## Memo: which of the crystals that contain nitrogen meets the wanted density

I want to find which of the 15 crystals that contain nitrogen reaches a density of 8.81 g/cm³, within 0.30 g/cm³. To answer this I calculate one candidate at a time with PBE in CP2K 2026.2.

The table below gives the known mean atomic mass of each candidate.

| candidate | structure | mean atomic mass (u) |
|---|---|---|
| Sc3GaN4 | R-3m | 32.6 |
| GaAl3N4 | Pm-3m | 25.8 |
| Zr2Hf2C3N | R-3m | 73.7 |
| Sc3AlN4 | P-43m | 27.2 |
| AlGaN2O8 | C2 | 21.1 |
| AlGa2In3N6 | P31m | 49.6 |
| YGaN2 | P4/mmm | 46.7 |
| CrMo3N2 | C2/m | 61.3 |
| Sc3In2N5 | Immm | 43.5 |
| Ga3In4BN8 | Pm | 49.5 |
| LaIn2N3 | P-3m1 | 68.4 |
| Ti3Si3N8 | Pm | 24.3 |
| ZrTaSiN | R3m | 78.6 |
| AlIn3N4 | C2/m | 53.4 |
| Ta5NbC2N4 | Cm | 89.8 |

I picked the candidate using earlier results for crystals that contain nitrogen, where the density is mostly higher when the mean atomic mass is higher.

First run: GaAl3N4, giving 4.87 g/cm³. That is too low, so the next candidate should have a higher mean atomic mass. I chose CrMo3N2, whose mean atomic mass is 61.3 u. It gives 8.73 g/cm³. This is the crystal I was looking for, so the search ends here.